**Determination of the share of Ag replaced by Au at which Ag (fcc) attains a specified Debye temperature**

At which share of Ag replaced by Au does the Debye temperature of Ag (fcc) come to 131.2 K, to within 5.0 K? This is answered here by r2SCAN calculations using the unnamed code. No settings other than 0, 25, 50, 75 and 100 % are available for runs.

The search is begun at 25 %, where 202.0 K is found.

The value is above the target, and the direction of change is not yet known, so 0 % is tried next. It gives 221.8 K.

The last step went in the wrong direction, so 75 %, on the other side, is tried next. It gives 156.5 K.

Since the target was approached but not reached, the search is continued to 100 %, where 130.6 K is obtained.

With 130.6 K at 100 %, the result lies within the tolerance, and the search ends after four runs.